The question was which of 13 crystals of space group P3m1 has a density of 5.8 g/cm³, to within 0.3 g/cm³. I calculated the density for one candidate at a time with MACE-MPA-0 in MACE.

The mean atomic mass of each candidate, which was already available, is shown in the table that follows.

```json
[
  {"candidate": "Mg2Zn3CdS6", "mean atomic mass (u)": 45.8},
  {"candidate": "Al6GaBAs8", "mean atomic mass (u)": 52.6},
  {"candidate": "Mn2TeSe", "mean atomic mass (u)": 79.1},
  {"candidate": "MgCd2Te2Se", "mean atomic mass (u)": 97.2},
  {"candidate": "Zr2HfPb3Se9", "mean atomic mass (u)": 112.9},
  {"candidate": "TaMo7N8", "mean atomic mass (u)": 60.3},
  {"candidate": "Mo5Ge6Pb", "mean atomic mass (u)": 93.6},
  {"candidate": "InAg", "mean atomic mass (u)": 111.3},
  {"candidate": "Ni2Ir5Si2Ge2", "mean atomic mass (u)": 116.4},
  {"candidate": "In2BiP", "mean atomic mass (u)": 117.4},
  {"candidate": "Hf2GeSnC2", "mean atomic mass (u)": 95.4},
  {"candidate": "GaInSbN", "mean atomic mass (u)": 80.1},
  {"candidate": "SiC", "mean atomic mass (u)": 20.0}
]
```

For crystals of space group P3m1, previous results suggest that where the mean atomic mass is higher, the density is mostly higher too. I let that guide the search.

The first candidate was InAg, with a density of 8.5 g/cm³. Since the result is above the target, I picked GaInSbN, whose mean atomic mass is lower, at 80.1 u. It came out at 5.9 g/cm³. So this is the crystal in question, and the search ended after two runs.